**Searching among crystals that contain silicon for a chosen band gap**

To find a crystal among 12 crystals that contain silicon whose band gap is 5.5 eV, within 0.2 eV, we run WC calculations in GPAW 26.7.0 for one candidate at a time. All structures were first relaxed with PBE and then used as they were.

The candidates and their known mean atomic mass are these:

| candidate | structure | mean atomic mass (u) |
|---|---|---|
| NbSiC2 | P3m1 | 36.3 |
| Mg2SiGeO6 | R3 | 24.5 |
| LuAlSi2O7 | C2/m | 33.6 |
| NiRuSi | half-Heusler | 62.6 |
| Nb5Mn5Si6 | P31m | 56.7 |
| SiO2 | P6_322 | 20.0 |
| SiGeO4 | R-3m | 27.5 |
| CoPt3Si3Ge | Pm | 100.1 |
| SiGe3O8 | P3 | 31.2 |
| SrSc2Si2 | P4mm | 46.7 |
| SiSn | Imm2 | 73.4 |
| SiGe3O8 | Imm2 | 31.2 |

Since earlier results for crystals that contain silicon show that a higher mean atomic mass mostly goes with a smaller band gap, this trend serves as a guide in the search. A first calculation for LuAlSi2O7 yields a band gap of 4.5 eV. That falls short, so a crystal with a lower mean atomic mass is next. For Mg2SiGeO6, with a mean atomic mass of 24.5 u, we find 4.3 eV. Contrary to the rule of thumb, Mg2SiGeO6 takes us further from the target. The mean atomic mass alone does not decide the outcome. Since the result is too low, we move to SiO2, whose mean atomic mass of 20.0 u is lower. Its result is 5.6 eV. With 5.6 eV, SiO2 reaches the target of 5.5 eV, and we stop after three runs.